At which pressure does the minimum direct gap of Y2O3 (P-3m1) come to 4.59 eV, within 0.02 eV? Calculations with PBE+SOC in FLEUR MaX-R8.1 are used to answer this. All calculations start from structures previously relaxed with PBE. Only the settings 0, 2.5, 5 and 10 GPa were available for the runs.

The search begins at 0 GPa, with a result of 4.42 eV. With the first setting already at the limit of the range and its result too low, every remaining candidate lies on one side. Next in line is 5 GPa, with a result of 4.65 eV. Next comes 2.5 GPa, lying between 0 GPa and 5 GPa, whose results enclose the target. It gives 4.54 eV. Between 2.5 GPa and 5 GPa, two neighbouring settings, the result passes through 4.59 eV, but neither one lies within the tolerance. The nearest result is 4.54 eV for 2.5 GPa. A straight line between them would reach the target at roughly 3.6 GPa.